# The biaxial strain in the (100) plane at which Na3AsS4 (P-42_1c) reaches the minimum direct gap I was after

Using PBE in VASP, I looked for the biaxial strain in the (100) plane at which the minimum direct gap of Na3AsS4 (P-42_1c) equals 1.549 eV to within 0.005 eV. The settings available to me were limited to -2.4, -1.2, 0, +1.2 and +2.4 %.

I started at 0 % and got 1.514 eV. The value is below the target. With only one point I cannot yet tell the direction, so my second run is at +2.4 %, giving 1.558 eV.

The target lies between the results at 0 % and +2.4 %, so I tried +1.2 %, which lies between them. It gives 1.533 eV. The search finishes without a match. The target of 1.549 eV falls between the results for the neighbouring settings +1.2 % and +2.4 %, yet both miss it by more than the tolerance. I would pick +2.4 %, at 1.558 eV, as the closest, and a straight line between the two results crosses the target at roughly +2.0 %.